The aim of this numerical experiment is to find, among 12 crystals that contain chlorine, one whose band gap is 4.87 eV within 0.20 eV. The band gap is calculated with optB88-vdW in SIESTA, one candidate at a time. The following table lists the formation energy of each candidate, as known from earlier calculations.

<table>
<tr><th>candidate</th><th>formation energy (eV/atom)</th></tr>
<tr><td>MnCl2 (C2/m)</td><td>-1.364</td></tr>
<tr><td>CdCl2 (CdI2 type)</td><td>-1.356</td></tr>
<tr><td>YTaBr7Cl (P1)</td><td>-1.757</td></tr>
<tr><td>FeClO (Pmmn)</td><td>-1.211</td></tr>
<tr><td>Rb5Br2Cl3 (Immm)</td><td>-2.286</td></tr>
<tr><td>PbICl (Pnma)</td><td>-1.457</td></tr>
<tr><td>ZrHfCl8 (P2)</td><td>-2.214</td></tr>
<tr><td>InCuCl4 (C2/m)</td><td>-1.058</td></tr>
<tr><td>KHgCl3 (cubic perovskite)</td><td>-1.446</td></tr>
<tr><td>K2MgCl4 (I4/mmm)</td><td>-2.429</td></tr>
<tr><td>ZrCl4 (P2/c)</td><td>-2.212</td></tr>
<tr><td>RbNiCl3 (P6_3/mmc)</td><td>-1.571</td></tr>
</table>

In earlier results for crystals that contain chlorine, those with a higher formation energy have mostly shown a smaller band gap, and the selection of candidates relies on this. The search starts with MnCl2, whose band gap is calculated to be 1.85 eV. Since the result lies below the target, we turn to a crystal with a lower formation energy, namely ZrCl4 at -2.212 eV/atom. It gives 3.37 eV. This is too low, so the next candidate should have a lower formation energy. We choose K2MgCl4, whose formation energy is -2.429 eV/atom, and obtain 4.97 eV. With this value inside the tolerance, the crystal sought has been found, and the search ends after three runs.